## Finding a crystal with a target band gap among crystals of space group R3m

The task is to find a band gap of 1.249 eV, within 0.030 eV, among 9 crystals of space group R3m. Candidates are calculated one at a time using rSCAN in GPAW. Before these calculations, all structures were relaxed with a different method, PBEsol. The known mean atomic mass of all candidates is listed in the following table.

| candidate | mean atomic mass (u) |
|---|---|
| VInC2 | 47 |
| CsGeI3 | 117 |
| InAlN2 | 42 |
| ZrSiC2 | 36 |
| KSe3Cl | 62 |
| Al2O3 | 20 |
| Cu2SeBr | 71 |
| CsGeCl3 | 62 |
| CsGeBr3 | 89 |

Candidates are chosen using a trend seen in earlier results for crystals of space group R3m. Those with a higher mean atomic mass mostly show a smaller band gap.

1. First, KSe3Cl: the result is 0.886 eV.
2. Since the value is below the target, we turn to VInC2, with a lower mean atomic mass of 47 u. It returns 0.705 eV.
3. With VInC2, the result moved away from the target despite its mean atomic mass. The mean atomic mass is therefore not all that counts, and we continue. Since the value is below the target, we turn to ZrSiC2, with a lower mean atomic mass of 36 u. It returns 1.235 eV.

The result is close enough to 1.249 eV, and this crystal completes the search.